### The biaxial strain in the (110) plane that gives BaLi4N2 (I4_1/amd) a chosen mean nearest-neighbour distance

At which biaxial strain in the (110) plane does the mean nearest-neighbour distance of BaLi4N2 (I4_1/amd) reach 2.1019 Å? A deviation of 0.0007 Å is allowed. The runs use PET-OMat-S in UPET 0.3.1. The settings at which a calculation may be performed are restricted to -0.5, 0, +0.5 and +1 %.

The first result is 2.1105 Å. It comes from the run at +0.5 %.

So far the result was too high. It is known that stretching a crystal usually moves its atoms apart. That pointed to -0.5 % as the next setting. The run gave 2.1017 Å.

The target is met within the tolerance. That ends the search after two runs.

Between the runs, the value 2.1019 Å is reached at roughly -0.477 %. This comes from interpolation.